**Searching crystals of the NiAs type for one with the wanted lattice parameter a**

The question was which of 10 crystals of the NiAs type has a lattice parameter a of 2.51 Å, to within 0.06 Å. I calculated the lattice parameter a for one candidate at a time with MACE-MPA-0 in MACE. The mean atomic mass of every candidate is already known and is listed below.

| candidate | mean atomic mass (u) |
|---|---|
| NbRh | 98 |
| CoSe | 69 |
| InSn | 117 |
| TaN | 97 |
| WN | 99 |
| LaI | 133 |
| GaAs | 72 |
| MgTe | 76 |
| BN | 12 |
| FeSi | 42 |

Among crystals of the NiAs type, a higher mean atomic mass usually goes with a larger lattice parameter a, at least in earlier results. That steered which candidates I picked.

The first candidate was NbRh, with a lattice parameter a of 3.95 Å. Too high, so I moved to a crystal with a lower mean atomic mass, namely FeSi (42 u), which gave 2.74 Å. With the result too high, I turned to BN, which has a lower mean atomic mass (12 u), and obtained 2.51 Å. This crystal fits the target, so no further candidates needed checking.